Among 10 crystals that contain nickel, one with a maximum atomic spin moment of 2.1 μB (tolerance 0.1 μB) is sought. Candidates are calculated one after the other with PBEsol+SOC in VASP. The crystal structures used here had been relaxed beforehand with PBEsol.

For each candidate, the density of states near the Fermi level is already known from previous calculations. The values are:

<table>
<tr><th>candidate</th><th>structure</th><th>DOS within 0.2 eV of the Fermi level (states/eV per atom)</th></tr>
<tr><td>Co2NiSn</td><td>P4/mmm</td><td>1.3</td></tr>
<tr><td>FeNiSb</td><td>P-62m</td><td>0.9</td></tr>
<tr><td>Co4Ni</td><td>C2/m</td><td>1.1</td></tr>
<tr><td>Co6NiPd</td><td>Pmm2</td><td>1.0</td></tr>
<tr><td>Mn4Co3Ni</td><td>P4/mmm</td><td>0.9</td></tr>
<tr><td>Ni3Pt</td><td>Cu3Au type</td><td>1.7</td></tr>
<tr><td>MnAlNiIr</td><td>Pmmm</td><td>0.5</td></tr>
<tr><td>CaCoNiGe2</td><td>I-4m2</td><td>0.7</td></tr>
<tr><td>Co2NiAg</td><td>P4/mmm</td><td>1.4</td></tr>
<tr><td>SrMnNiAs2</td><td>I-4m2</td><td>0.6</td></tr>
</table>

Among crystals that contain nickel, a higher density of states near the Fermi level has mostly gone together with a smaller maximum atomic spin moment in earlier results. The search uses this as a guide.

The search begins with Ni3Pt. Its calculated maximum atomic spin moment is 0.6 μB.

To bring the value up, we go to a lower density of states near the Fermi level. The candidate Co4Ni, at 1.1 states/eV per atom, gives 1.6 μB.

Since the value is too low, the next candidate is FeNiSb, with a lower density of states near the Fermi level of 0.9 states/eV per atom. Its result is 2.1 μB.

It matches the target of 2.1 μB within the tolerance, and the search stops after three runs.